At which biaxial strain in the (001) plane does the strain normal to the plane of Cu2GePbS4 (I-4) reach 2.43 %, within 0.30 %? Calculations with r2SCAN in the unnamed plane-wave code answer this. Runs can only be done at -2.4, -1.2, +1.2 and +2.4 %. Nothing in between is available.

We start at +2.4 % and obtain -3.44 %.
The value so far is too low. Since a crystal that is stretched in a plane usually gets thinner across it, the next run moves to +1.2 %, which gives -1.69 %.
From a linear estimate through the last two points, the target lies near -1.6 %. The closest available setting, -1.2 %, yields 1.63 %.
The value moved toward the target without reaching it. Going further, to -2.4 %, gives 3.25 %.
The search ends without a setting inside the tolerance. 2.43 % falls between the results for -2.4 % and -1.2 %. Closest: -1.2 %, with 1.63 %. Interpolating linearly between the two gives roughly -1.8 %.

All runs from this section appear below in the order of calculation.

| strain (%) | normal strain (%) |
|---|---|
| 2.4 | -3.44 |
| 1.2 | -1.69 |
| -1.2 | 1.63 |
| -2.4 | 3.25 |